Identifying a crystal of suitable elastic constant C11 among crystals with the antifluorite structure

Which of 15 crystals with the antifluorite structure has an elastic constant C11 of 64 GPa, within 8 GPa? The elastic constant C11 is calculated with LDA in CP2K for one candidate at a time. For each candidate, the volume per atom is known from earlier calculations and is given below.

| candidate | volume per atom (Å³) |
|---|---|
| Cd2Ge | 22.11 |
| Ca2Ge | 29.56 |
| Mg2Si | 20.79 |
| Na2Te | 30.44 |
| Hg2Sn | 26.36 |
| Cs2Te | 54.56 |
| Ag2Te | 23.42 |
| Rb2Te | 47.82 |
| K2Te | 42.05 |
| Al2Ni | 14.29 |
| Ca2Sn | 33.80 |
| Al2Co | 14.20 |
| Cu2C | 9.71 |
| Zn2Ge | 16.85 |
| Ca2Si | 29.23 |

For crystals with the antifluorite structure, earlier results indicate that the volume per atom and the elastic constant C11 mostly move in opposite directions: a larger volume per atom tends to accompany a smaller value of elastic constant C11. The choice of candidates follows this.

1. First, Rb2Te is calculated, giving an elastic constant C11 of 23 GPa.
2. Because the result is too low, K2Te is calculated next. Its volume per atom of 42.05 Å³ is smaller, and it yields 26 GPa.
3. This result is too low, so the next candidate has a smaller volume per atom: Ca2Sn, with 33.80 Å³. It gives 71 GPa.

This crystal fulfils the condition, which concludes the search.